For CuW (P4/nmm), the biaxial strain in the (100) plane is sought at which the in-plane stress amounts to 4.4 GPa, with a tolerance of 0.4 GPa. Calculations with PBEsol in VASP serve to find it. The settings open to calculation are restricted to -1.6, -0.8, +0.8 and +1.6 %.

A first calculation is made at +0.8 %, giving 2.2 GPa. The value obtained so far is too low. Since more stretching needs more tensile stress, the next run is made at +1.6 %, which gives 4.3 GPa. The deviation from the target of 4.4 GPa is within the tolerance, so the search stops here, after two runs in all.